**Search among crystals that contain bismuth for a target band gap**

Calculations with HSE06@PBE in GPAW are made for one candidate at a time, to find which of 14 crystals that contain bismuth has a band gap of 4.426 eV within 0.100 eV. All calculations were performed on structures relaxed with PBEsol. Each candidate is listed below with its mean atomic mass, known in advance.

\begin{tabular}{lrr}
\hline
candidate & structure & mean atomic mass (u) \\
\hline
Sr2TaBiO6 & C2/m & 66.12 \\
B3BiSbAs & P3m1 & 73.02 \\
Bi2TeO6 & R-3 & 71.28 \\
Sn2Bi2O7 & Fd-3m & 69.76 \\
Pb7Bi4Se13 & C2/m & 138.04 \\
GaBiO3 & R-3 & 65.34 \\
LaAl2BiO6 & Imm2 & 49.78 \\
NbBiO4 & P-4m2 & 60.98 \\
KBiS2 & R-3m & 78.05 \\
Cs2AgBiI5Br & I4mm & 129.71 \\
CsNb2BiO7 & P4/mmm & 58.15 \\
LaAl2BiO6 & P4/nbm & 49.78 \\
GePbBi2Te5 & P1 & 148.42 \\
AlBiO3 & P4mm & 56.79 \\
\hline
\end{tabular}

The choice is guided by earlier results for crystals that contain bismuth, in which those with a higher mean atomic mass mostly have a smaller band gap.

For B3BiSbAs, taken first, the band gap is found to be 1.021 eV. The result falls short of the target, and a candidate with a lower mean atomic mass is therefore chosen, namely LaAl2BiO6 (Imm2) (49.78 u). It yields 4.402 eV. The crystal sought is thus found after two runs.